Finding the biaxial strain in the (010) plane that gives Nb3WO8 (Cmmm) a chosen strain normal to the plane

Runs in VASP with r2SCAN are used to find the biaxial strain in the (010) plane at which the strain normal to the plane of Nb3WO8 (Cmmm) comes to 0.36 %, to within 0.07 %. Runs are possible only at -2, -1, +1 and +2 %.

At +2 %, the first calculation gives -0.80 %. The value so far is too low. Since a crystal that is stretched in a plane usually gets thinner across it, the next setting is +1 %, on the side this points to. It gives -0.39 %. A straight line through the last two runs reaches the target at about -0.8 %. The nearest available setting, -1 %, gives 0.36 %. -1 % is the answer, with 0.36 %. In total the search used three runs.